This search seeks the pressure at which the minimum direct gap of CdS (zinc blende) equals 1.56 eV within 0.01 eV, computed with r2SCAN in Quantum ESPRESSO. The calculations use structures previously relaxed with PBEsol. Calculations are available only at 0, 1, 2 and 4 GPa.

At 0 GPa, the result is 1.44 eV.

An end setting was tried first, and its result fell below the target. Settings on one side are left, so 1 GPa is run next, yielding 1.47 eV.

A straight line through the last two runs reaches the target at about 4.0 GPa. The nearest available setting, 4 GPa, gives 1.56 eV.

This is within tolerance, and the search ends.